### Finding the thickness of a film with (110) faces at which ZnTe (zinc blende) reaches a set minimum direct gap

Using HSE06@PBE in GPAW 26.7.0, runs at several settings of thickness of a film with (110) faces are made until the minimum direct gap of ZnTe (zinc blende) lies within 0.02 eV of 2.54 eV. The crystal structures were relaxed beforehand with another method, PBE. Only the following settings are available: 6.6, 10.9, 15.3 and 19.7 Å.

To begin, 15.3 Å is tried, giving 2.27 eV. The result lies below the target. To find the direction, a second run is made at 19.7 Å: 2.19 eV. The value moved away from the target. Going the other way, to 10.9 Å, gives 2.40 eV. The value moved toward the target without reaching it. Going further, to 6.6 Å, gives 2.54 eV. This is within the tolerance, so the search ends here.